We look for the biaxial strain in the (010) plane at which TaVO5 (P2_1/m) has a volume per atom of 13.87 Å³, within 0.05 Å³. All runs use PET-OMat-S in UPET. At present, runs can be done only at -3, -1.5, 0, +1.5 and +3 %.

Run 1 at 0 % gives 13.33 Å³.

It is known that stretching a crystal usually gives it more volume. With the value too low, the next setting is +3 %, and it gives 13.85 Å³.

The result meets the target of 13.87 Å³ within tolerance, and the search is complete.